The goal here is to find, among 11 crystals that contain indium, a crystal with an elastic constant C11 of 254 GPa, within 8 GPa. Each candidate is calculated separately with SevenNet-l3i5 in SevenNet 0.13.0.

Earlier calculations give the volume per atom for every candidate, as shown in the following table.

| candidate | structure | volume per atom (Å³) |
|---|---|---|
| In4P3N | P-43m | 23.1 |
| Ga2In3Sb3As2 | R3m | 31.4 |
| InSbF6 | R-3 | 17.3 |
| InB3N4 | P3m1 | 8.0 |
| ZnIn4CdO8 | F-43m | 13.9 |
| ScAlGaInSe6 | R3 | 23.7 |
| ScInO3 | cubic perovskite | 13.5 |
| InAg2AuPd | R3m | 18.5 |
| In2SbP | P3m1 | 31.6 |
| AlInTe2 | R-3m | 29.3 |
| InSb | zinc blende | 36.7 |

Among crystals that contain indium, earlier results suggest that the elastic constant C11 is mostly lower when the volume per atom is larger. The search makes use of this trend. A first calculation for InSb gives 49 GPa. That is too low. Moving to a smaller volume per atom, we take InAg2AuPd, whose volume per atom is 18.5 Å³. Its result is 100 GPa. The value falls short of the target, so we go to a smaller volume per atom. For ScInO3 (volume per atom 13.5 Å³), the result is 204 GPa. Since the result is below the target, we look for a smaller volume per atom. InB3N4, at 8.0 Å³, gives 400 GPa. After four runs, the search ends without a match. From the results so far and the rule that guided the search, the crystal we are looking for should have a volume per atom between 8.0 Å³ and 13.5 Å³. However, none of the untried candidates falls in that range. The closest result was that of ScInO3, at 204 GPa.